Searching among films with (110) faces for a chosen ionisation energy

The aim is to find which of 11 films with (110) faces has an ionisation energy of 7.358 eV, within 0.100 eV. The ionisation energy is calculated for one candidate at a time, with PBE in GPAW. The candidates are listed below together with their band gap. Each value is taken from earlier calculations.

| candidate | crystal structure | film | band gap (eV) |
|---|---|---|---|
| InAlN2(110) | I-42d | 5.0 Å | 0.65 |
| TiSiO4(110) | I4_1md | 8.8 Å | 2.33 |
| TiSnS4(110) | Imma | 10.2 Å | 0.85 |
| CsI(110) | CsCl type | 16.5 Å | 3.36 |
| TaAlO4(110) | C2/m | 3.6 Å | 4.17 |
| Li3Sb(110) | Fm-3m | 9.3 Å | 0.91 |
| SrCa2BiP(110) | P4/mmm | 12.3 Å | 0.21 |
| Li2S(110) | antifluorite | 8.1 Å | 3.57 |
| BSb(110) | zinc blende | 7.5 Å | 0.20 |
| SiSn(110) | zinc blende | 4.3 Å, H-capped | 1.89 |
| GaCuSe2(110) | I-42d | 12.0 Å | 0.79 |

Within films with (110) faces, earlier results show a trend. Those whose band gap is larger mostly have an ionisation energy that is higher. This trend guides which candidate is taken next.

The first candidate is Li2S(110). Its ionisation energy comes out as 5.371 eV. Being below the target, this calls for a candidate with a larger band gap. TaAlO4(110), at 4.17 eV, gives 7.301 eV. With this result, the target of 7.358 eV is met within the tolerance. The crystal sought has thus been found.